The aim was to find, among 12 crystals of space group I4mm that contain nitrogen, one whose longitudinal speed of sound is 5.8 km/s to within 0.1 km/s, calculating candidates one after another with PET-OMat-S in UPET.

The table gives the known mean atomic mass of every candidate.

```
candidate,mean atomic mass (u)
Ta4CrRu3N4,94.6
Ta4SeS3N4,79.6
Ti2NbCN2,38.1
ZrTiNbN3,45.7
Hf2Ti2NbN5,61.6
Zr2NbCN2,52.6
HfTiNbN3,60.2
ZrHfTiN3,59.9
Hf2NbCN2,81.7
HfTiSnN3,64.5
Ta4Cr3RuN4,86.4
WMoN2,77.0
```

Earlier results for crystals of space group I4mm that contain nitrogen show that those with a higher mean atomic mass mostly have a lower longitudinal speed of sound, which guides the choice among these candidates.

A first calculation for Hf2NbCN2 yields a longitudinal speed of sound of 6.3 km/s.

Since the result is too high, we chose Ta4Cr3RuN4, whose mean atomic mass is higher at 86.4 u, and obtained 6.2 km/s.

The result exceeds the target, so the next choice was Ta4CrRu3N4, with its higher mean atomic mass of 94.6 u. It gives 5.8 km/s.

With this the target of 5.8 km/s is met within the tolerance, and this crystal is the answer.